### A wanted density for SiGe (R-3m) by adjusting the biaxial strain in the (10-10) plane

The aim is the biaxial strain in the (10-10) plane at which SiGe (R-3m) has a density of 3.90 g/cm³, to within 0.01 g/cm³. Calculations use Tersoff in LAMMPS. The available settings are 0, +1, +2 and +3 %. No other setting can be run.

A first run at +2 % yields 3.82 g/cm³. It is known that stretching a crystal usually lowers its density. Because the current value is too low, the next run used 0 % and obtained 3.93 g/cm³. Drawing a straight line through the last two results puts the target near +0.5 %. The run at +1 %, the nearest setting, gives 3.88 g/cm³. Between the adjacent settings 0 % and +1 % the result crosses 3.90 g/cm³, but neither lands within the tolerance, so no available setting fits. The nearest result is 3.88 g/cm³, from +1 %. A straight line through both results meets the target at roughly +0.6 %.